The target is a density of 4.5 g/cm³, with a tolerance of 0.2 g/cm³, among 14 crystals that contain chlorine. Each candidate is calculated in turn with PBE in the unnamed code. Already available for all candidates is the mean atomic mass, given in this table.

```
candidate,structure,mean atomic mass (u)
Al2Cl2F,P6/mmm,28.77
Ga3Cl,Cu3Au type,61.15
ZrHCl4,P4/mmm,39.01
Rb2BrCl,R-3m,71.57
Ag3BrCl2,P6/mmm,79.07
H4C6NClO2,P1,11.25
Sn3Cl,Cu3Au type,97.89
Cu2Cl,cubic Laves,54.18
AgCl,CsCl type,71.66
ScCl3,ReO3 type,37.83
KTe2Cl,P6/mmm,82.44
Ca2Cl,R-3m,38.54
WH3Cl4,R3,41.08
Al3Cl,ReO3 type,29.10
```

The choice of candidates follows a pattern seen in earlier results for crystals that contain chlorine: a higher mean atomic mass mostly comes with a higher density.

Starting with ScCl3, the calculation gives 2.0 g/cm³.

That is too low, so a crystal with a higher mean atomic mass comes next: AgCl, with 71.66 u. It gives 5.9 g/cm³.

Drawing a straight line through the last two points, the target lies near a mean atomic mass of 59.52 u. The closest candidate left is Ga3Cl, at 61.15 u, with a result of 4.6 g/cm³.

With this result, the search has found its crystal.